Calculations with CHGNet 0.3.0 in the chgnet package are used to find out which biaxial strain in the (100) plane brings the strain normal to the plane of IrRu3 (Imm2) to 1.0 %, to within 0.2 %. No settings other than -1.6, -0.8, +0.8 and +1.6 % can be used in the calculations.

At -1.6 %, the first calculation gives 2.2 %. The current result is too high. From physics it is known that a crystal that is stretched in a plane usually gets thinner across it. Following this, the next run used +0.8 % and gave -1.1 %. From the last two runs, a straight line would reach the target near -0.73 %. Since the nearest available setting is -0.8 %, the next run uses it and gives 1.1 %. With this value inside the tolerance, the search is finished.